Pressure and the density of states near the Fermi level of La2ScFeO6 (P4/mmm)

This search determines the pressure that brings the density of states near the Fermi level of La2ScFeO6 (P4/mmm) to 0.346 states/eV per atom (tolerance 0.004 states/eV per atom). Each run is a PBE calculation in the unnamed plane-wave code. Runs are available only at 0, 5, 10 and 20 GPa.

The search starts at 10 GPa, where the value is 0.385 states/eV per atom. Too high, but one run gives no direction. A second run at 20 GPa yields 0.348 states/eV per atom. This meets the target of 0.346 states/eV per atom within the allowed deviation. No further runs are needed.